Screening crystals that contain yttrium by volume per atom

Which of 8 crystals that contain yttrium has a volume per atom of 15.416 Å³, to within 0.600 Å³? We calculate the volume per atom one candidate at a time with PET-MAD-S 1.6 in UPET.

Each candidate's mean atomic mass is available in advance, as listed below.

| candidate | mean atomic mass (u) |
|---|---|
| YMg2 (P6_3/mmc) | 46 |
| YSc6InN8 (C2/m) | 37 |
| YGaAs2 (P-4m2) | 77 |
| Y2Sc3N5 (I4/mmm) | 38 |
| Y3Pd4 (R-3) | 99 |
| YIn5N6 (P31m) | 62 |
| Y3Sc6GaN10 (Pm) | 37 |
| Y2O3 (Pbcn) | 45 |

In earlier results for crystals that contain yttrium, a higher mean atomic mass usually came with a larger volume per atom. The search makes use of this.

For YMg2, the first candidate, the volume per atom is 26.276 Å³. We need a lower value, so we choose YSc6InN8 with its lower mean atomic mass of 37 u. It gives 11.924 Å³. A straight line through the last two results puts the target at a mean atomic mass of about 39 u. Of the crystals left, Y2Sc3N5 comes nearest, at 38 u, and gives 12.785 Å³. That falls short. A crystal with a higher mean atomic mass is next, namely Y2O3 (Pbcn) at 45 u, giving 14.118 Å³. To sum up the search: to reach 15.416 Å³, the wanted crystal would need a mean atomic mass somewhere between 45 u and 46 u. This follows from the rule we used and from the results we already have. Among the candidates not yet tried, none has a mean atomic mass in that range, so we end the search here. The best we reached was 14.118 Å³, for Y2O3 (Pbcn).